# Tuning the lattice parameter c of ScAl2BiO6 (I-42m) by pressure

Goal: find the pressure that brings the lattice parameter c of ScAl2BiO6 (I-42m) to 7.41 Å within 0.01 Å, using PBEsol calculations in GPAW. I can run the calculation at 0, 2, 4 and 8 GPa and at no other setting.

Starting point: 0 GPa, with a result of 7.45 Å.

It is known that pressure usually shortens the lattice parameters. The value I have is too high, so I stepped to 2 GPa on the appropriate side and obtained 7.44 Å.

A straight line through the last two runs reaches the target at about 8.0 GPa. The nearest available setting is 8 GPa, which gives 7.40 Å.

This value is acceptable, and I stopped the search.